## A search over the biaxial strain in the (0001) plane for a given density of SiGe3Sn4 (P3m1)

We wanted to find the biaxial strain in the (0001) plane at which the density of SiGe3Sn4 (P3m1) came to 4.808 g/cm³, within 0.020 g/cm³, and answered this with PBE calculations in CP2K. Calculations were limited to the settings -1.5, 0, +1.5 and +3 %.

Starting at +1.5 %, we found 4.913 g/cm³. At this stage the value was too high. It is known that stretching a crystal usually lowers its density. The search therefore continued with +3 %, and the result was 4.796 g/cm³. The result was close enough to 4.808 g/cm³, within the tolerance, and the search stopped here.